**Biaxial strain in the (0001) plane needed for a target volume per atom of Ta2Nb2VC5 (R3m)**

The question is at which biaxial strain in the (0001) plane the volume per atom of Ta2Nb2VC5 (R3m) comes to 10.677 Å³, within 0.020 Å³. The runs use r2SCAN in VASP. Only the settings -0.75, 0, +0.75 and +1.5 % can be computed.

The search starts at 0 %. The result is 10.780 Å³. Result so far: too high. From physics, stretching a crystal usually gives it more volume. The search therefore continues with −0.75 %, which gives 10.677 Å³. This matches 10.677 Å³ within the tolerance. The search stops after two runs.